At which pressure does the minimum direct gap of Ge5SnN8 (R-3m) come to 2.262 eV, within 0.030 eV? The question is addressed by calculations with r2SCAN, carried out in VASP. The geometries come from an earlier relaxation with LDA. Because the runs were restricted to 0, 2, 4 and 8 GPa, intermediate settings are not considered here.

The search begins at 0 GPa, where the result is 2.035 eV. Because the opening run at the extreme end of the range already produced a value below the target, the search could move in one direction only. At 2 GPa the result was 2.123 eV. A straight line through the last two runs reaches the target at about 5.2 GPa. The nearest available setting is 4 GPa, which gives 2.206 eV. Further along in the same direction, at 8 GPa, the calculation gives 2.362 eV, as the previous step was too short. The target 2.262 eV falls between the results for 4 GPa and 8 GPa, which are adjacent settings. Both miss the tolerance. Closest: 4 GPa, at 2.206 eV. A straight line between the two results crosses the target near 5.4 GPa.